At which biaxial strain in the (001) plane does the density of ZrTiO4 (Pmn2_1) reach 2.978 g/cm³, within 0.004 g/cm³? Calculations with rigid-ion Morse in LAMMPS 22 Jul 2025 answer this. Values are available at -2, -1, 0, +1 and +2 %. Other settings have no entries.

Run 1 is at 0 %. The result is 2.913 g/cm³. So far the result is too low. We know that stretching a crystal usually lowers its density. This points to -2 %, which gives 2.978 g/cm³. This matches the target of 2.978 g/cm³ within the tolerance. The search stops after two runs.